# Matching a required band gap within a set of crystals that contain cadmium

One candidate at a time, PBE+D3 calculations in Quantum ESPRESSO 7.5 give the band gap of 15 crystals that contain cadmium, until one reaches 1.67 eV within 0.07 eV. Before these calculations, all structures had been relaxed with PBE.

Each candidate's mean atomic mass is available in advance and appears in the table below.

| candidate | structure | mean atomic mass (u) |
|---|---|---|
| Zn4CdS5 | I-4m2 | 53.42 |
| MgCd | P3m1 | 68.36 |
| Zn2CdHgSe4 | P3m1 | 94.96 |
| K3Cd2Cl7 | I4/mmm | 49.19 |
| Cs2Cd3As2Se | P6/mmm | 103.98 |
| Cd2AsBr | P3m1 | 94.91 |
| Zn4CdSe5 | I-4m2 | 76.88 |
| GaInCdSe4 | I-4 | 87.55 |
| CdO | rock salt | 64.20 |
| CdTe | wurtzite | 120.00 |
| Cs2Cd3SeN2 | P6/mmm | 88.75 |
| ZnCdTeSe | R3m | 96.09 |
| CdTe | P6_3/mmc | 120.00 |
| Zn3Cd2Se2S3 | R3m | 67.51 |
| Cs2CdHgF6 | Fm-3m | 69.28 |

Among crystals that contain cadmium, a higher mean atomic mass mostly goes with a smaller band gap, according to earlier results. This guides the choice of candidates.

First calculated is CdTe (P6_3/mmc). Its band gap comes out as 0.00 eV. The result lies below the target. Next is Zn4CdSe5, whose mean atomic mass of 76.88 u is lower, and the calculation gives 0.92 eV. Too low. The next candidate, Zn4CdS5, has a lower mean atomic mass of 53.42 u and gives 1.69 eV. With this value inside the tolerance, the crystal is the one sought, and the workflow finishes after three runs.